**Crystals of three elements screened for a target band gap**

Which of 12 crystals of three elements has a band gap of 0.85 eV, to within 0.10 eV? Candidates are calculated one after another with GLLB-SC in GPAW. Relaxation of the crystal structures had been carried out beforehand with r2SCAN+D3(BJ). Each candidate is listed below with its previously known mean atomic mass.

| candidate | structure | mean atomic mass (u) |
|---|---|---|
| CdPbTe2 | R3m | 143.70 |
| WMoSe4 | Cm | 99.28 |
| WTeSe | P6_3mc | 130.14 |
| Ge3Se2S4 | P-1 | 56.01 |
| TeH2O3 | P1 | 29.60 |
| InPS4 | I222 | 45.67 |
| Ga2TeSe | P3m1 | 86.50 |
| AlB7N8 | Cm | 13.42 |
| AlBN2 | Pmm2 | 16.45 |
| Ga4Te3Se | Pm | 92.58 |
| ZrSn2S6 | C2/m | 57.89 |
| BiSI | Pnma | 122.65 |

For crystals of three elements, previous results show a tendency for the band gap to be smaller where the mean atomic mass is higher. This is used to guide the search.

The first candidate is Ga2TeSe, whose band gap comes out as 0.96 eV. Too high, so Ga4Te3Se is tried next, with a higher mean atomic mass of 92.58 u. Its result is 0.93 eV. This lies within the tolerance around the target of 0.85 eV, so this crystal is the one sought. The search required two runs.